## Finding the share of Be replaced by Ga that gives TiBe (CsCl type) a chosen lattice parameter c

For TiBe (CsCl type), the task is to locate the share of Be replaced by Ga that gives a lattice parameter c of 5.2378 Å, with a tolerance of 0.0200 Å. The runs are done with MACE-MPA-0 in MACE. Runs exist for 0, 33.3, 66.7 and 100 % and for no other settings, so the question has to be answered on this grid.

The first run, at 0 %, gives 5.0703 Å. Since the first run, made at the end of the range, gave a value that was too low, every setting that could raise it lies on the same side. We take 66.7 % next and find 5.3665 Å. The linear estimate from the last two runs is about 38 %. The nearest available setting is 33.3 %, and there the value is 5.2358 Å. Since this lies within the tolerance, no further runs are needed. In total the search took three runs.